### Locating a prescribed ionisation energy within films with (0001) faces

Among 9 films with (0001) faces, the search looks for an ionisation energy of 5.4 eV, allowing 0.1 eV. Each candidate is calculated separately with RPBE in GPAW. The geometries had been relaxed with PBE before the present calculations. The table lists the band gap of every candidate, taken from earlier calculations.

```
candidate         crystal structure                    film  band gap (eV)
SiSn(0001)                    P-6m2        21.1 Å, H-capped          0.272
In2O3(0001)                    R-3c                  12.3 Å          1.276
CaMg2Sb2(0001)                P-3m1                  22.7 Å          1.119
Ge15As2N18(0001)                  –  8 Å, As at the surface          0.890
Ge3N4(0001)                       –   8 Å, N at the surface          0.689
Ge15Sb2N18(0001)                  –  8 Å, Sb at the surface          0.758
Sn(0001)                   P6_3/mmc         3.8 Å, H-capped          0.586
Ge15P2N18(0001)                   –   8 Å, P at the surface          0.953
Si3N4(0001)                  P6_3/m                   5.9 Å          2.226
```

Among films with (0001) faces, a larger band gap has mostly gone with a higher ionisation energy in earlier results. The search uses this as a guide.

The calculation for Sn(0001) comes first and yields 4.8 eV.

The result falls short of the target. Next comes Ge15P2N18(0001), whose band gap is larger at 0.953 eV. Result: 5.4 eV.

The crystal meets the criterion, so no further candidate is needed. Total: two runs.